Here is how I searched the 13 crystals of space group R32 for one with a density of 3.579 g/cm³, to within 0.200 g/cm³. Each density was calculated separately with r2SCAN+rVV10 in the unnamed plane-wave code.

For every candidate the mean atomic mass was already available, as the table below shows.

```
candidate	mean atomic mass (u)
Ba3SrSi8	60.4
MgHfAl2O6	35.3
CaHfAl2O6	36.9
Ga6AsN5	46.9
GeSnO3	47.9
BaGeO3	51.6
SrHfAl2O6	41.6
BaHfAl2O6	46.6
B6AsN5	17.5
AlB2N3	15.1
Au5Sn	183.9
HfAl2PbO6	53.6
ScB2N3	18.1
```

Earlier results for crystals of space group R32 show that those with a higher mean atomic mass mostly have a higher density, and I used this to guide the choice.

I started with Au5Sn, whose density came out at 16.915 g/cm³. Since the result was above the target, I moved to MgHfAl2O6, with a lower mean atomic mass of 35.3 u, and got 6.304 g/cm³. To bring the value down, the next candidate needed a lower mean atomic mass, so I took AlB2N3 (15.1 u), which gave 2.525 g/cm³. A straight line through the last two results puts the target at a mean atomic mass of about 20.7 u. Of the crystals left, ScB2N3 comes nearest, at 18.1 u, and it gave 2.808 g/cm³. No match turned up. Based on the rule behind the search and on what we have so far, the mean atomic mass of the crystal we are after ought to lie between 18.1 u and 35.3 u. The untried candidates all fall outside that range, so the search stops here, with ScB2N3 at 2.808 g/cm³ as the closest result.